The aim is to find the shear strain between [001] and [100] at which TaNbSi4 (P2) has a mean nearest-neighbour distance of 2.575 Å, within 0.001 Å. Each run is a MACE-MPA-0 calculation in MACE. The search is limited to the settings 0, +1.12, +2.25 and +3.38 %, since runs are possible there and nowhere else.

A first run at +1.12 % gives 2.586 Å. Too high so far. To learn the direction, a second run is made at +2.25 %, giving 2.581 Å. By a linear estimate from the last two runs, the target lies at about +3.6 %. The next run uses the nearest setting, +3.38 %, and gives 2.575 Å. That meets the target within the tolerance, so the search finishes with three runs.